A target band gap among films that contain indium

Among 10 films that contain indium, we looked for one with a band gap of 2.38 eV, allowing 0.05 eV, and evaluated the candidates one by one with r2SCAN in VASP. For each candidate the mean nearest-neighbour distance is already known from earlier calculations:

| candidate | crystal structure | film | mean nearest-neighbour distance (Å) |
|---|---|---|---|
| GaInO3(11-20) | R3c | 10.5 Å | 1.94 |
| GaInP2(11-20) | R3m | 10.0 Å | 2.39 |
| AlInO3(11-20) | R3c | 10.3 Å | 1.91 |
| Na3In2CoO6(010) | C2/m | 9.4 Å | 2.08 |
| Ga2In3As3P2(11-20) | R3m | 4.1 Å | 2.44 |
| InAgSe2(110) | I-42d | 10.7 Å | 2.58 |
| AlIn2Sb3(010) | Imm2 | 20.3 Å | 2.73 |
| AlIn2Sb2As(010) | Imm2 | 13.2 Å | 2.64 |
| InI(010) | Cmcm | 18.6 Å | 3.21 |
| AlInAs2(11-20) | R3m | 4.2 Å | 2.45 |

The choice is guided by earlier results for films that contain indium, in which a larger mean nearest-neighbour distance mostly came with a smaller band gap.

Starting with GaInP2(11-20), we obtain 1.33 eV. Since the result is too low, we chose AlInO3(11-20), whose mean nearest-neighbour distance is smaller at 1.91 Å, and obtained 2.40 eV. This is within the tolerance, so the crystal sought has been found after two runs.